At which biaxial strain in the (001) plane does the mean nearest-neighbour distance of Ta2VMn (P2/m) reach 2.6467 Å, within 0.0030 Å? We answer this with PBE calculations in GPAW 26.7.0. We can only run the calculation at -2, -1, 0, +1 and +2 %. No other settings are available.

Our first calculation is at 0 %. It yields 2.6302 Å. With the value too low, and knowing that stretching a crystal usually moves its atoms apart, we choose +1 %. This run gives 2.6447 Å. This meets the target. The search is over after two runs.